Adjusting pressure to reach a chosen mean nearest-neighbour distance in La3Al2FeO9 (P4/mmm)

Aim of this series: the pressure giving La3Al2FeO9 (P4/mmm) a mean nearest-neighbour distance of 2.023 Å within 0.002 Å, found from runs with PET-OMat-S in UPET 0.3.1. Only the settings 0, 4, 8 and 12 GPa were available for runs.

Run 1 was made at 0 GPa and gave 2.061 Å. So far the result was too high. It is known that pressure usually brings the atoms closer together. On that basis 8 GPa was chosen next. It gave 2.035 Å. The last two results, joined by a straight line, put the target near 11.7 GPa. The next run was at 12 GPa, the closest available, and gave 2.024 Å. This result was close enough to the target of 2.023 Å, within the tolerance, and the search was finished.

Runs, in the order made:

```
pressure (GPa),mean nearest-neighbour distance (Å)
0,2.061
8,2.035
12,2.024
```